**Matching a wanted degree of spin polarisation near the Fermi level among crystals that contain cobalt**

The question is which of 10 crystals that contain cobalt has a degree of spin polarisation near the Fermi level of 85.1 %, within 1.0 %. The degree of spin polarisation near the Fermi level is calculated with r2SCAN in the unnamed plane-wave code, for one candidate at a time. The structures used here come from an earlier relaxation with PBEsol.

The mean atomic mass is already known for all candidates. It is given in the table below.

| candidate | structure | mean atomic mass (u) |
|---|---|---|
| Co3Pt3Mo2 | Pmmm | 119.24 |
| Y2MnCoPb2 | P-4m2 | 117.68 |
| CoCu4Ru | P4/mmm | 69.03 |
| Fe4Co4CN | P4/mmm | 48.51 |
| Ta4CoRu | P4/mmm | 147.30 |
| CdCo3O4 | Pm | 44.15 |
| Mn4Co4CS | P4/mmm | 49.96 |
| Y2TiCoO6 | Fm-3m | 38.06 |
| NbMnTlCo | F-43m | 102.79 |
| MnCo | P4/mmm | 56.94 |

For crystals that contain cobalt, a higher mean atomic mass mostly goes with a lower degree of spin polarisation near the Fermi level. The search uses this as a guide.

The search starts with NbMnTlCo. It gives 67.9 %. The result is too low. The next candidate is CoCu4Ru, with a lower mean atomic mass of 69.03 u. It gives 47.4 %. This is further from the target than before, although the rule of thumb said otherwise. The case of CoCu4Ru shows that the mean atomic mass is not all that counts. The search goes on. Since the result is too low, Y2TiCoO6 follows, its mean atomic mass being lower at 38.06 u. It gives 84.6 %. This is the crystal that was looked for. The search ends here.